Workflow record: band gap of Al2O3 (R-3c) controlled by biaxial strain in the (0001) plane

Runs with mBJ in VASP 6.6.1 were made to find the biaxial strain in the (0001) plane at which Al2O3 (R-3c) had a band gap of 7.63 eV, within 0.03 eV. Before these calculations, the structures had been relaxed with PBEsol. Runs were possible only at the following settings: 0, +0.75, +1.5 and +2.25 %.

A first calculation was made at +2.25 %. The result was 7.18 eV. The first run sat at one end of the range of settings and fell short of the target. With settings left on one side only, +1.5 % was chosen next. It gave 7.41 eV. The last two runs, joined by a straight line, pointed to about +0.78 %. At +0.75 %, the closest available setting, the result was 7.63 eV. This met the tolerance, and no further runs were needed. In total, three runs were made.

The complete set of runs, in the order they were submitted, is given in the table that follows.

| strain (%) | band gap (eV) |
|---|---|
| 2.25 | 7.18 |
| 1.5 | 7.41 |
| 0.75 | 7.63 |